### Finding the share of O replaced by S that gives Na2O (antifluorite) a chosen volume per atom

For Na2O (antifluorite), the task is to locate the share of O replaced by S that gives a volume per atom of 15.0 Å³, with a tolerance of 0.4 Å³. The runs are done with PBEsol in Quantum ESPRESSO 7.5. It is worth keeping in mind that the runs are limited to a fixed set of settings, namely 0, 25, 75 and 100 %.

The first run, at 0 %, gives 14.2 Å³.

Since the first run, made at the end of the range, gave a value that was too low, every setting that could raise it lies on the same side. We take 25 % next and find 16.3 Å³.

The settings 0 % and 25 % are neighbours in the available range, and the target of 15.0 Å³ lies between their results, yet neither result falls within the tolerance. The closer of the two is 0 %, with 14.2 Å³. A straight line between the two results reaches the target at about 10 %.